Calculations with PBEsol in VASP 6.6.1 are used to establish the biaxial strain in the (0001) plane that gives Al2O3 (R-3c) a maximum zone-centre phonon frequency without LO shift of 772.37 cm⁻¹, to within 2.00 cm⁻¹. Only the settings -2.25, -1.5, -0.75 and 0 % can be used for runs.

The search is begun at 0 %, where 734.14 cm⁻¹ is found. The first run was made at an extreme of the available settings, and the value obtained was too low. Only the settings on one side therefore remain, and -1.5 % is taken next. It gives 758.79 cm⁻¹. A straight line through the last two runs reaches the target at about -2.33 %. The nearest available setting, -2.25 %, gives 771.54 cm⁻¹. With this result inside the tolerance, the search is complete after three runs.